### Screening crystals of three elements by heat capacity at 300 K

Among 12 crystals of three elements, the aim is to find one with a heat capacity at 300 K of 24.0 J/(K·mol of atoms), within 0.3 J/(K·mol of atoms), by calculating the heat capacity at 300 K with PBEsol in Quantum ESPRESSO for one candidate after another.

The table below lists the mean atomic mass, already known, for each candidate.

\begin{tabular}{lrr}
\hline
candidate & structure & mean atomic mass (u) \\
\hline
Cu6AuPd & Fm-3m & 85.6 \\
MoSiAs & P4/nmm & 66.3 \\
Y3ScS4 & Pm-3m & 55.0 \\
BPO4 & I-4 & 17.6 \\
MgCdO2 & P4/mmm & 42.2 \\
Cd2TeSe & P-4m2 & 107.8 \\
Ba4SeS3 & Pm-3m & 90.6 \\
La2AsP & P4/mmm & 95.9 \\
InBN2 & P-4m2 & 38.4 \\
Ag2BrCl & P4/mmm & 82.8 \\
CdGeN2 & R-3m & 53.3 \\
ScHf3N4 & Pm-3m & 79.6 \\
\hline
\end{tabular}

For crystals of three elements, earlier results indicate that the heat capacity at 300 K is mostly higher where the mean atomic mass is higher. The search uses this as a guide. The first candidate is MgCdO2, and its heat capacity at 300 K comes out as 22.2 J/(K·mol of atoms). With the result below the target, Y3ScS4 is chosen for its higher mean atomic mass of 55.0 u. It gives 23.5 J/(K·mol of atoms). By a linear estimate from the last two results, the target corresponds to a mean atomic mass of about 59.9 u. The closest remaining candidate, MoSiAs at 66.3 u, gives 23.1 J/(K·mol of atoms). With MoSiAs, the result moved further from the target, against the guide, so the mean atomic mass alone does not settle the matter. The search goes on. Since the result is too low, the next candidate has a higher mean atomic mass. This is ScHf3N4, at 79.6 u, and it gives 19.6 J/(K·mol of atoms). Here the rule of thumb fails: ScHf3N4 moved the result away from the target, and the mean atomic mass is clearly not all that counts. The search proceeds. Since the result is too low, the next candidate has a higher mean atomic mass. This is Cd2TeSe, at 107.8 u, and it gives 24.3 J/(K·mol of atoms). The crystal thus meets the target within the tolerance, and the search ended.